### Minimum direct gap of Ta2O5 (Cmmm) as a function of biaxial strain in the (010) plane

Calculations with PBEsol in SIESTA determine the biaxial strain in the (010) plane at which the minimum direct gap of Ta2O5 (Cmmm) comes to 2.764 eV, within 0.006 eV. The available settings are limited to -1.5, -1, -0.5 and 0 %.

At -1.5 %, the first result is 2.815 eV.

The starting setting lay at the limit of the range, and its value exceeded the target. All remaining candidates lay on one side of it. -0.5 % was tried next and gave 2.765 eV.

This meets the target of 2.764 eV within the tolerance, and the search stops after two runs.